The aim was to find the biaxial strain in its plane for which the band gap of InClO (single layer) equals 2.54 eV within 0.01 eV. All runs used PBE in GPAW 26.7.0. Calculations are available only at the following settings: -1.2, 0, +1.2 and +2.4 %.

The search started at 0 % with a result of 2.61 eV. This is too high, and since the direction of change is not yet known, a second run was made at +1.2 %. It gives 2.54 eV. With the target of 2.54 eV reproduced within the tolerance, the search is complete.